# Search over pressure for a target band gap of H3C4S3N (P2_1/c)

At which pressure does the band gap of H3C4S3N (P2_1/c) come to 0.43 eV, within 0.02 eV? I used LDA calculations in GPAW with local orbitals to find out. The crystal structures come from an earlier relaxation with HSE06+D3. I can only run the calculation at the following settings: 0, 0.5, 1 and 2 GPa.

The first run, at 0 GPa, gives 0.67 eV. My first run used a setting at one end of the range, and its value came out too high. That leaves only the settings on one side, so I ran 0.5 GPa next. It gives 0.53 eV.

Taking the last two runs and joining them by a straight line gives about 0.86 GPa for the target. Running 1 GPa, the closest available, gives 0.48 eV. The last step went the right way but not far enough, so I ran 2 GPa, further on. It gives 0.39 eV. No available setting meets the target. The results for the neighbouring settings 1 GPa and 2 GPa enclose 0.43 eV, yet both fall outside the tolerance. I list 2 GPa as the closest, with 0.39 eV, and linear interpolation between the two gives about 1.56 GPa.